Finding the pressure that gives AlIr (CsCl type) a chosen density

The task is to find the pressure at which the density of AlIr (CsCl type) reaches 13.627 g/cm³, within 0.020 g/cm³. Calculations with revTPSS in VASP answer it. Only 0, 2, 4 and 8 GPa can be used. Other settings are not available for runs.

A first calculation at 8 GPa gives 14.032 g/cm³. The value so far is too high. It is known that pressure raises the density. The next setting is therefore 4 GPa. It gives 13.830 g/cm³.

A linear estimate from the last two runs points to about 0.0 GPa. The closest setting that can be used is 0 GPa. The result there is 13.617 g/cm³. This lies within the tolerance. The search took three runs.